This workflow looks for the pressure that brings the change in volume per atom of KNaO (half-Heusler) to -16.285 %, allowing a deviation of 0.700 %, and answers the question with r2SCAN calculations in VASP. Calculations are limited to a fixed set of settings, namely 5, 10, 15 and 20 GPa.

The first run, at 5 GPa, gives -9.530 %. With the starting setting at the edge of what is available and its result above the target, the search can only proceed in one direction. It moves to 10 GPa, where the calculation returns -15.856 %. This result lies within the tolerance around the target of -16.285 %, so the search stops here after two runs.